At which biaxial strain in the (110) plane does the density of CoSi (P2_13) come to 6.956 g/cm³, within 0.020 g/cm³? Runs with MACE-MPA-0 in MACE were made to find out. The set of settings was fixed in advance at -3, -1.5, 0, +1.5 and +3 %, so runs could be made at these values only.

The run at 0 % came first and gave 6.728 g/cm³. So far the value had been too low. It is known that stretching a crystal usually lowers its density. On that basis -1.5 % was chosen next, and it gave 6.852 g/cm³. A linear estimate from the last two runs put the target at about -2.8 %. The run was made at -3 %, the nearest available, and gave 6.969 g/cm³. This was close enough to 6.956 g/cm³, and the search was closed after three runs.